Calculations with LDA, run in SIESTA, are used here to find the number of layers that brings the band gap of HfSe2 (CdI2 type) to 0.471 eV within 0.008 eV. Before these calculations, the crystal structures had been relaxed with PBE+D3(BJ). The calculations can only be run at a fixed set of settings: 1, 2, 3 and 4 layers.

At 4 layers, the starting point, the result is 0.300 eV.

With the first run at a limit of the range and its value too low, the remaining candidates all lie on one side. Trying 2 layers next gives 0.367 eV.

The direction was right but the distance was not, so 1 layer comes next, with a result of 0.466 eV.

With that, the target of 0.471 eV is met within the tolerance after three runs.